We seek the pressure at which Sb (bcc) has a mean nearest-neighbour distance of 3.23 Å, to within 0.01 Å, and we use r2SCAN in GPAW to find it. We can run the calculation only at 0, 1, 2 and 4 GPa.

A first calculation at 0 GPa returns 3.26 Å. The value so far is too high. Since pressure usually brings the atoms closer together, the next run moves to 1 GPa, which gives 3.25 Å. Still short of the target after a step in the right direction, we go on to 2 GPa and obtain 3.23 Å. This lies within the tolerance, and the search ends after three runs.